### Locating a crystal with a set substitution energy among silicon-doped crystals that contain phosphorus

Of 13 silicon-doped crystals that contain phosphorus, which reaches a substitution energy of 0.901 eV, within 0.040 eV? Calculations with SevenNet-0 in SevenNet 0.13.0 answer this, one candidate at a time. Earlier calculations provide the change in volume per atom listed below for each candidate.

\begin{tabular}{lrrr}
\hline
candidate & crystal structure & defect & change in volume (\%) \\
\hline
NbP & I4\_1md & Si-doped, cell of 36 atoms & 0.36 \\
Ga4PN3 & P3m1 & Si-doped, cell of 32 atoms & 0.20 \\
AlGa2P3 & P3m1 & Si-doped, cell of 24 atoms & -1.03 \\
Ga3In3As4P2 & Pm & Si-doped, cell of 24 atoms & 1.07 \\
AlGa4In3P8 & Pm & Si-doped, cell of 32 atoms & -0.49 \\
Ga5As3P2 & R3m & Si-doped, cell of 40 atoms & -0.18 \\
Al4PN3 & Pm & Si-doped, cell of 32 atoms & 3.35 \\
BPO4 & I-4 & Si-doped, cell of 30 atoms & 2.85 \\
Al4GaP5 & Imm2 & Si-doped, cell of 30 atoms & -0.82 \\
Ca3Zn2Cu2P4 & P-3m1 & Si-doped, cell of 33 atoms & 0.72 \\
In2AsP & P-4m2 & Si-doped, cell of 32 atoms & 0.14 \\
InP & rock salt & Si-doped, cell of 32 atoms & 0.31 \\
AlInP2 & R3m & Si-doped, cell of 28 atoms & -2.70 \\
\hline
\end{tabular}

Among silicon-doped crystals that contain phosphorus, those with a larger change in volume per atom have mostly had a higher substitution energy in earlier results, and the search uses this.

For Si-doped In2AsP, the first candidate, the substitution energy is 1.040 eV. This is too high, so the next candidate has a smaller change in volume per atom: Si-doped Ga5As3P2, with -0.18 %. It gives 0.875 eV. That is close enough to the target, and this crystal is the one looked for.